For Al2O3 (Pna2_1), which biaxial strain in the (001) plane gives a minimum direct gap of 5.06 eV, within 0.03 eV? I find out by running PBEsol calculations in the unnamed code. I can only run the calculations at -2, -1, 0, +1 and +2 %, so the answer must be picked from these settings.

My first run, at 0 %, gives 4.95 eV. The value is below the target. With a single run I cannot tell the direction, so I try -1 % next and get 5.05 eV. That is close enough to 5.06 eV, and the search ends.